The question here is at which thickness of a film with (11-20) faces the ionisation energy of AlInAsP (R3m) reaches 5.029 eV, within 0.030 eV, and calculations with PBEsol in the unnamed code are used to answer it. The calculations, however, can be carried out only at the settings 4.1, 8.1, 12.2 and 16.3 Å, and the answer must therefore be sought among these values.

Starting at 12.2 Å, one obtains 5.159 eV. The result exceeds the target. With only one run it is not yet known which way the setting should change, so a second run follows at 8.1 Å, and it yields 5.346 eV. This moved away from the target, so we turn to the other side and try 16.3 Å, which gives 5.021 eV. With this value inside the tolerance, the search comes to an end.